Identifying a crystal with a given mean nearest-neighbour distance among crystals that contain tin

We search 12 crystals that contain tin for one with a mean nearest-neighbour distance of 2.7108 Å within 0.0500 Å, calculating mean nearest-neighbour distance with r2SCAN in VASP for one candidate at a time.

Prior values of mean atomic mass for every candidate are given in the table below.

| candidate | structure | mean atomic mass (u) |
|---|---|---|
| Si2GeSn2 | R3m | 73.2 |
| Li2SnTeO6 | R3 | 35.6 |
| SiSn3O8 | P-4m2 | 42.7 |
| In2CuSnO6 | P-6m2 | 50.8 |
| Nb6InSn | P-4m2 | 98.9 |
| SiGe2Sn3N6 | C2/m | 51.1 |
| Zr2SnPb3O9 | Cm | 71.1 |
| CsSnCl3 | cubic perovskite | 71.6 |
| MgSn3S4 | Pm-3m | 63.6 |
| GaSn | Aem2 | 94.2 |
| Cd7Sn | P4/mmm | 113.2 |
| EuSn3 | Cu3Au type | 127.0 |

Candidates are ordered using a trend found earlier for crystals that contain tin, in which a higher mean atomic mass mostly goes with a larger mean nearest-neighbour distance.

For SiGe2Sn3N6, the first candidate, the calculated mean nearest-neighbour distance is 1.9933 Å.

The last value lies below the target. Moving to a higher mean atomic mass, GaSn (94.2 u) is calculated, and 2.6897 Å is obtained.

With this result, the crystal matching the target of 2.7108 Å is found.